Search over pressure for Te6H2C7 (P-1). Target lattice parameter a: 6.6645 Å within 0.0200 Å. Each run is an r2SCAN+D3(BJ) calculation in the unnamed plane-wave code. Calculations can be done for 0, 1.5, 3 and 4.5 GPa and for no other settings.

First setting 3 GPa. The value comes out as 6.5149 Å.

Current value: too low. Since pressure usually shortens the lattice parameters, the search moves toward 1.5 GPa. The run at 1.5 GPa gives 6.6537 Å. This is close enough. The search is complete after two runs.